# Finding the biaxial strain in the (0001) plane that gives BaZrSi3O9 (P-6c2) a target minimum direct gap

The task is to find the biaxial strain in the (0001) plane that gives BaZrSi3O9 (P-6c2) a minimum direct gap of 5.005 eV, to within 0.009 eV. The runs use PBE in Quantum ESPRESSO 7.5. Calculations are available only at the following settings: -4.5, -3, -1.5 and 0 %.

A first calculation at -3 % yields 4.977 eV. The value is below the target, but the direction is not yet known, so we try -4.5 %. This gives 5.003 eV. This lies within the tolerance of the target, so the search ends after two runs.